**Screening films with (11-20) faces for a chosen electron affinity**

We search 10 films with (11-20) faces for an electron affinity of 3.976 eV, within 0.080 eV, calculating one candidate after another with PBEsol in Quantum ESPRESSO.

Earlier calculations give the band gap of each candidate. The table below lists them.

```
candidate	crystal structure	film	band gap (eV)
In5As4P(11-20)	R3m	8.6 Å	0.91
CdHg2S3(11-20)	P3m1	8.3 Å	0.95
GaIn2P3(11-20)	P3m1	6.1 Å	0.52
GaInP2(11-20)	P3m1	10.0 Å	1.34
AlGaAsN(11-20)	P3m1	3.6 Å	2.25
Ca2BrCl3(11-20)	P-6m2	4.7 Å	4.73
Sc2CO(11-20)	P-6m2	5.7 Å	0.31
Zn2BeS3(11-20)	P3m1	3.7 Å	3.39
In2SbP(11-20)	P3m1	4.4 Å	1.58
AlGa2As3(11-20)	–	8 Å, As at the surface	0.99
```

Among films with (11-20) faces, a larger band gap has mostly gone with a smaller electron affinity in earlier results. That guides which candidate we try.

For In5As4P(11-20), the first candidate, the electron affinity is 4.064 eV.

That is too high, so the next pick has a larger band gap: AlGa2As3(11-20), at 0.99 eV. It gives 4.146 eV.

That run for AlGa2As3(11-20) moved away from the target. Band gap does not settle it by itself, and we carry on. Since that is too high, we choose GaInP2(11-20), with a larger band gap of 1.34 eV, and obtain 3.963 eV.

The search stops with this crystal, since it is the one we were looking for.